Target change in volume per atom of GaB2AsN2 (P3m1) by varying the pressure

Using Quantum ESPRESSO and PBEsol, we sought the pressure at which the change in volume per atom of GaB2AsN2 (P3m1) comes to −1.422 %, with a tolerance of 0.200 %. No setting other than 2.5, 5, 7.5 and 10 GPa can be run.

The run at 7.5 GPa comes first and gives −3.631 %.

This falls short of the target, but a single run cannot show the direction. At 2.5 GPa, the second run yields −1.294 %. This lies close enough to the target of −1.422 %, and the search is complete after two runs.